### Tuning the lattice parameter a of TiPtGe (half-Heusler) by share of Pt replaced by Pd

Calculations with PBEsol in the unnamed code are used to find the share of Pt replaced by Pd that brings the lattice parameter a of TiPtGe (half-Heusler) to 5.883 Å, within 0.002 Å. Calculations can be done at 0, 25, 50, 75 and 100 % and at no other setting.

The first run, at 25 %, gives 5.911 Å. Too high as it stands, the result leaves the direction open, so a second run is made at 75 %, giving 5.894 Å.

Since the last step fell short, the next run goes further, to 100 %, and gives 5.884 Å. This agrees with 5.883 Å to within the tolerance, and the search is complete.